### Finding the biaxial strain in the (001) plane at which YScAl2N4 (P2/m) reaches a given density

For YScAl2N4 (P2/m), the biaxial strain in the (001) plane was sought at which the density equalled 4.72 g/cm³ to within 0.01 g/cm³. The runs used SevenNet-0 in SevenNet 0.13.0. The set of settings at which runs could be made was restricted to -1.5, -1, -0.5 and 0 %.

The search began at 0 %, which gave 4.64 g/cm³. At this point the result was too low. It is known that stretching a crystal usually lowers its density. The search therefore moved to −1 %, which gave 4.70 g/cm³. The last two runs, joined by a straight line, pointed to about −1.33 %. At −1.5 %, the closest available setting, the result was 4.73 g/cm³. With the result within the tolerance around the target of 4.72 g/cm³, the search was complete after three runs.

All runs were recorded in the following table in the sequence in which they were made.

| strain (%) | density (g/cm³) |
|---|---|
| 0 | 4.64 |
| −1 | 4.70 |
| −1.5 | 4.73 |